Which biaxial strain in its plane brings the work function of WTe2 (single layer) to 4.51 eV, give or take 0.01 eV? Runs with PBEsol in GPAW settle it. The available runs cover -1.6, -0.8, 0, +0.8 and +1.6 % and nothing in between.

At 0 %, the first calculation yields 4.43 eV. The result lies below the target, and one run cannot tell whether to raise or lower the setting. A second run at -1.6 % probes this and gives 4.30 eV. A linear estimate based on the last two runs lands at about +0.98 %, so the next run uses +0.8 %, the nearest available setting. It gives 4.49 eV. The last step was in the right direction but too small. Pushing on to +1.6 % gives 4.54 eV. The search ends without a match. The target, 4.51 eV, falls between the results for +0.8 % and +1.6 %, two adjacent settings, yet both miss it by more than the tolerance. The nearest result is 4.49 eV, from +0.8 %. Drawing a straight line between the two results puts the target at roughly +1.12 %.

All of the runs discussed above are gathered here in the order they were performed.

| strain (%) | work function (eV) |
|---|---|
| 0 | 4.43 |
| -1.6 | 4.30 |
| 0.8 | 4.49 |
| 1.6 | 4.54 |